### Finding the pressure for a set volume per atom in ZnSe (rock salt)

The task is to find the pressure that brings the volume per atom of ZnSe (rock salt) to 18.3 Å³, within 0.1 Å³. Each run uses PBEsol in the unnamed code. Only the settings 0, 2, 4 and 8 GPa are available for this search.

A first run at 4 GPa returns 17.5 Å³. The current value is too low. It is known that pressure lowers the volume per atom. This points the search to 0 GPa, and the run there gives 18.3 Å³. The value falls within the tolerance of the target, which ends the search.